# Mean nearest-neighbour distance of InSe (P6_3/mmc) as a function of biaxial strain in the (0001) plane

The biaxial strain in the (0001) plane at which the mean nearest-neighbour distance of InSe (P6_3/mmc) comes to 2.6627 Å, within 0.0020 Å, is sought. Calculations were performed with rev-vdW-DF2 in VASP. No settings other than -2, -1, 0, +1 and +2 % were considered in the calculations.

The first run, at 0 %, gives 2.6724 Å. The next run used -2 %, which gave 2.6537 Å. This setting was chosen on the side indicated by physics, since stretching a crystal usually moves its atoms apart and the preceding value was too high. The target is estimated at about -1.0 % by a straight line through the two latest runs. The nearest setting that can be used is -1 %, and it gives 2.6629 Å. This value lies within the tolerance, so the search was concluded after three runs.